The task was to find the biaxial strain in the (100) plane that brought the volume per atom of Na2CuAgO4 (Amm2) to 15.22 Å³, within 0.02 Å³. Calculations were done with SevenNet-0 in SevenNet. The search was limited to the settings for which runs were possible, namely 0, +0.5, +1 and +1.5 %.

A first run at 0 % gave 14.95 Å³. +1 % came next and gave 15.21 Å³. It was chosen because the value had been too low and stretching a crystal usually gives it more volume. It was within the tolerance, so the search stopped there.